**The biaxial strain in its plane that gives BiSbTe2Se (single layer) a chosen effective hole mass**

Runs with PBE in VASP 6.6.1 determine the biaxial strain in its plane at which BiSbTe2Se (single layer) has an effective hole mass of 0.33 mₑ, within 0.02 mₑ. Only the settings 0, +1, +2 and +4 % are available for this search.

Starting at +1 %, the calculation gives 0.59 mₑ. That exceeds the target. To learn which way to go, a second run at +4 % follows and returns 0.67 mₑ.

The step went the wrong way, so the run at 0 %, on the other side, follows and gives 0.32 mₑ. The run at 0 % meets the target of 0.33 mₑ with 0.32 mₑ, after three runs in all. Interpolation between the runs places exactly 0.33 mₑ at about +0.04 %.